Finding the right minimum direct gap among crystals of space group R3m that contain germanium

We search 15 crystals of space group R3m that contain germanium for a minimum direct gap of 0.99 eV, within 0.09 eV, calculating one candidate after another with GFN1-xTB as implemented in tblite.

For guidance, the table below gives the known mean atomic mass of every candidate.

\begin{tabular}{lr}
\hline
candidate & mean atomic mass (u) \\
\hline
Si8GeSnC10 & 26.8 \\
Si2Ge3 & 54.8 \\
ZrSi4GeN8 & 27.7 \\
Si3Ge & 39.2 \\
GeC4 & 24.1 \\
SiGe & 50.4 \\
Si7Ge3 & 41.4 \\
Si9Ge5 & 44.0 \\
Si5Ge3 & 44.8 \\
SiGe3 & 61.5 \\
HfSi4GeN8 & 34.0 \\
Si3Ge2 & 45.9 \\
Si2GeN4 & 26.4 \\
Si4GePbN8 & 36.0 \\
Si4GeSnN8 & 29.7 \\
\hline
\end{tabular}

The choice is guided by earlier results for crystals of space group R3m that contain germanium: those whose mean atomic mass is higher mostly have a minimum direct gap that is smaller.

The search opens with Si5Ge3, and its minimum direct gap is 1.15 eV.

With the result above the target, we try Si3Ge2, whose mean atomic mass of 45.9 u is higher. Its result is 1.03 eV.

That settles it: this is the crystal the search set out to find.